The elastic constant C12 of crystals of space group I-4m2 and the choice of a crystal

Which of 8 crystals of space group I-4m2 reaches an elastic constant C12 of 79 GPa, within 2 GPa? Each candidate is calculated in turn with SevenNet-l3i5+D3(BJ) in SevenNet.

The formation energy of each candidate, known from earlier calculations, is listed below.

```
candidate   formation energy (eV/atom)
ScTaO4                         −3.2003
Zr2SiGeO8                      −2.8539
Ti2SiGeO8                      −2.5422
ZrHfSiGeO8                     −2.9044
SiGeSn2O8                      −1.8767
Mg2CdHg2S5                     −0.8104
Zn5TeSe2S2                     −0.6782
HfSi2SnO8                      −2.7103
```

Among crystals of space group I-4m2, a higher formation energy has mostly come with a lower elastic constant C12 in earlier results, which guides the selection. The search starts with Zr2SiGeO8, which gives 74 GPa. Since the result is too low, ZrHfSiGeO8 is taken next, with its lower formation energy of −2.9044 eV/atom. It gives 75 GPa. The result is too low, which points to a lower formation energy. The next candidate is therefore ScTaO4, with a formation energy of −3.2003 eV/atom, and it gives 101 GPa. After three runs, the search closes without a match. The guiding rule and the data gathered point to a formation energy between −3.2003 eV/atom and −2.9044 eV/atom, but none of the remaining candidates lies there. The nearest value obtained was that of ZrHfSiGeO8, at 75 GPa.